## Finding a wanted mean nearest-neighbour distance among crystals that contain platinum

My question here is which of 11 crystals that contain platinum reaches a mean nearest-neighbour distance of 2.533 Å, with a tolerance of 0.010 Å. I answered it by calculating candidates one after another with r2SCAN in the unnamed code.

I list here the mean atomic mass of the candidates, a quantity already available for all of them.

| candidate | structure | mean atomic mass (u) |
|---|---|---|
| La2Ga5In5Pt | I-4m2 | 107.36 |
| Ni2PdPtSiGe3 | Pm | 83.11 |
| InPt5As | P4/mmm | 166.45 |
| Cd8Cu3Pt | Pm-3m | 107.08 |
| Pt2Si3 | P-3m1 | 94.88 |
| Zr2NiPtGe2 | P-4m2 | 96.91 |
| Al2NiPt | P4/mmm | 76.93 |
| InPt7 | Fm-3m | 185.05 |
| Nb2PtIrW4 | Pm | 163.56 |
| Ti4Pd3PtGe4 | P-43m | 83.03 |
| CuPt | P4/mmm | 129.31 |

My choice is guided by earlier results for crystals that contain platinum, in which those with a higher mean atomic mass mostly also show a larger mean nearest-neighbour distance. I began with Ti4Pd3PtGe4, for which the mean nearest-neighbour distance comes out as 2.563 Å. The result is above the target. Moving to a lower mean atomic mass, I took Al2NiPt, at 76.93 u, which gives 2.537 Å. This crystal is the one sought, and two runs were enough to find it.